Which of 12 antimony-doped crystals has a substitution energy of 1.81 eV, within 0.10 eV? To answer this, PBEsol calculations in the unnamed code were run for one candidate at a time. The change in volume per atom of each candidate was known from earlier calculations and is listed below.

| candidate | crystal structure | defect | change in volume (%) |
|---|---|---|---|
| Ge7Pb | Pmm2 | Sb-doped, cell of 32 atoms | 2.2 |
| Hf2SiC | Pmn2_1 | Sb-doped, cell of 32 atoms | 2.7 |
| Si4GeSn2C5 | Cm | Sb-doped, cell of 36 atoms | 2.8 |
| SmMn2Si2 | I4/mmm | Sb-doped, cell of 25 atoms | 2.7 |
| SiGe6Sn | P3m1 | Sb-doped, cell of 32 atoms | 0.4 |
| Sc2BiP | P6_3/mmc | Sb-doped, cell of 32 atoms | -0.4 |
| CsGeBr3 | R3m | Sb-doped, cell of 35 atoms | -0.3 |
| Al4C3 | R-3m | Sb-doped, cell of 63 atoms | 3.8 |
| In4CuAg3Te8 | P-4 | Sb-doped, cell of 32 atoms | -0.3 |
| Fe6Ge2B | P-62m | Sb-doped, cell of 27 atoms | 2.5 |
| InN | wurtzite | Sb-doped, cell of 36 atoms | 4.9 |
| MgPt5P | P4/mmm | Sb-doped, cell of 28 atoms | 3.1 |

For antimony-doped crystals, earlier results indicated that the substitution energy was mostly higher when the change in volume per atom was larger. Candidates were picked on that basis.

The first candidate was Sb-doped Ge7Pb, with a calculated substitution energy of 0.47 eV. The result lay below the target. The next candidate, Sb-doped Al4C3, had a larger change in volume per atom (3.8 %) and gave 5.64 eV. Since the value exceeded the target, Sb-doped Fe6Ge2B was chosen for its smaller change in volume per atom of 2.5 %. Its result was 1.38 eV. Too low. A larger change in volume per atom was sought, and Sb-doped MgPt5P, at 3.1 %, gave 1.81 eV. This was the crystal sought, and the search for 1.81 eV ended after four runs.